# How the share of Mg replaced by Zn controls the lattice parameter a of NaMgAs (P4/nmm)

For NaMgAs (P4/nmm), where does the lattice parameter a hit 4.3777 Å, to within 0.0100 Å, as we vary the share of Mg replaced by Zn? We find out with PBEsol in VASP. Keep in mind, though, that runs are possible at 0, 25, 50, 75 and 100 % and nowhere in between.

The first run is at 100 %, and it comes out at 4.1205 Å. An extreme setting was tried first, and its value is too low. The search therefore moves to the remaining side, starting with 75 %, which yields 4.1765 Å. The step was in the right direction but too small. At 50 %, further on, we get 4.2210 Å.

We're heading in the right direction, just not far enough yet. Going on to 25 % gives 4.3066 Å. A straight line through the last two runs reaches the target at about 4 %. The nearest setting we can use is 0 %, and it gives 4.3759 Å. That is within the tolerance of the target, so the search stops here.

Here are all of those runs again, listed in the order we did them.

```
share replaced (%)   a (Å)
100                 4.1205
75                  4.1765
50                  4.2210
25                  4.3066
0                   4.3759
```